Which of the 11 crystals that contain sulfur has a band gap of 2.14 eV, to within 0.05 eV? The band gap is calculated for one candidate at a time with r2SCAN in GPAW. The crystal structures were relaxed beforehand with HSE06+D3.

Each candidate's mean atomic mass has already been determined and is shown in the following table.

```
candidate,structure,mean atomic mass (u)
PdPt3S8,R-3m,79.01
ZrS2,CdI2 type,51.78
CS2,Cmce,25.38
ZrS3,P2_1/m,46.85
PtS2,CdI2 type,86.40
AlS,P6_3/mmc,29.52
GaS,P6_3/mmc,50.89
MoS2,P6_3/mmc,53.36
SiS2,CdI2 type,30.74
Ga2SeS,Cm,62.62
InS,P6_3/mmc,73.44
```

In earlier results for crystals that contain sulfur, crystals whose mean atomic mass is higher mostly have a band gap that is smaller. This trend steers the search.

We begin with MoS2, which gives 1.07 eV. Since the value is too low, CS2 is tried next because of its lower mean atomic mass of 25.38 u. Its result is 3.58 eV. The last two results, joined by a straight line, indicate a mean atomic mass of around 41.43 u. The closest candidate still available is ZrS3 (46.85 u). Its result is 1.44 eV. The result lies below the target. We therefore move to a lower mean atomic mass and try AlS (29.52 u), which gives 2.01 eV. After four runs, the workflow stops without finding a suitable crystal. The rule that guided the search, taken together with the values obtained, places the required mean atomic mass between 25.38 u and 29.52 u. No untried candidate lies within that interval. The nearest value came from AlS, with 2.01 eV.